# Searching crystals that contain titanium for a given density

A density of 5.47 g/cm³, to within 0.10 g/cm³, is wanted from among 12 crystals that contain titanium. The density is worked out in VASP 6.6.1 with PBE, one crystal at a time. Each candidate's mean atomic mass is known beforehand. The values are as follows.

| candidate | structure | mean atomic mass (u) |
|---|---|---|
| HfTi2N3 | P-3m1 | 52.71 |
| Sr2HfTiO6 | C2/m | 49.76 |
| Hf3TiN4 | I4/mmm | 79.92 |
| ScTiN2 | Pmmn | 30.21 |
| SrTi2SnO6 | I-42m | 39.81 |
| HfTiSi2 | Pmc2_1 | 70.63 |
| ScTi6Sn6 | P6/mmm | 80.34 |
| TiTaSiC3 | C222_1 | 48.82 |
| Ba2ZrTiO6 | Fm-3m | 50.97 |
| Hf2TiVO8 | Cm | 48.65 |
| ZrTiH2 | Pmmm | 35.28 |
| TiNbN2 | P4/mmm | 42.20 |

Earlier results for crystals that contain titanium show that those with a higher mean atomic mass mostly have a higher density. This guides the choice here, though the rule is drawn from crystals that contain titanium only.

1. The first candidate is TiNbN2, with a density of 6.84 g/cm³.
2. Above the target, so the search moves to a lower mean atomic mass. ScTiN2, with 30.21 u, gives 4.80 g/cm³.
3. A straight line through the two latest results meets the target at a mean atomic mass of about 34.15 u. ZrTiH2 (35.28 u) is the nearest still untried, and it gives 5.06 g/cm³.
4. A straight line through the last two results puts the target at a mean atomic mass of about 43.28 u. Of those left, SrTi2SnO6 comes nearest (39.81 u) and gives 5.40 g/cm³.

Having found the crystal that meets the target, the search stops after four runs.